Exercise: which of 12 crystals of three elements has a formation energy of -2.48 eV/atom, within 0.10 eV/atom? The formation energy is calculated one candidate at a time with SevenNet-0 in SevenNet. For each candidate, the mean nearest-neighbour distance from earlier calculations is:

| candidate | structure | mean nearest-neighbour distance (Å) |
|---|---|---|
| PrAl2Ag2 | P4/nmm | 2.74 |
| KGaF4 | I4/mcm | 1.98 |
| In5BN6 | P3m1 | 2.03 |
| Zr2MoN3 | P-3m1 | 2.24 |
| CuAuSn2 | Pmma | 2.71 |
| CdSnO2 | Pmn2_1 | 2.27 |
| LiNbO3 | R-3c | 2.01 |
| NaNbO3 | R3m | 2.04 |
| Ba3InO | Pm-3m | 3.00 |
| TaAlO4 | Pbcn | 1.91 |
| In8As5P3 | Amm2 | 2.61 |
| MgZn3O4 | Cc | 1.99 |

In earlier results for crystals of three elements, crystals with a larger mean nearest-neighbour distance mostly have a higher formation energy. This rule, which applies to crystals of three elements, directs the search.

1. Start with CuAuSn2. The result is -0.10 eV/atom.
2. The result exceeds the target. We therefore choose TaAlO4, whose mean nearest-neighbour distance is smaller (1.91 Å), and obtain -2.96 eV/atom.
3. Linear estimate from the last two points: a mean nearest-neighbour distance of about 2.04 Å. The closest remaining candidate is NaNbO3, at 2.04 Å, which gives -2.43 eV/atom.

This crystal is the one sought, and the search ends.